Finding the share of Rb replaced by Cs that gives Rb5Ca2As3 (I4/mmm) a chosen mean nearest-neighbour distance

This section finds the share of Rb replaced by Cs at which Rb5Ca2As3 (I4/mmm) has a mean nearest-neighbour distance of 3.4930 Å, within 0.0040 Å. The runs use PBE in the unnamed code. The calculations cover only the settings 0, 20, 60, 80 and 100 %.

At 0 %, the first run gives 3.4160 Å.

The opening run used the extreme setting at one end. Its result was too low. So the search moves inward to 20 %. This gives 3.4292 Å.

The target is not yet reached, though the step went the right way. The next run at 60 % gives 3.4669 Å.

A straight line through the last two runs reaches the target at about 88 %. The nearest setting available is 80 %. It gives 3.4947 Å.

That is within the tolerance, so no further run is needed.

The table below lists all runs in the order in which they were made.

| share replaced (%) | mean nearest-neighbour distance (Å) |
|---|---|
| 0 | 3.4160 |
| 20 | 3.4292 |
| 60 | 3.4669 |
| 80 | 3.4947 |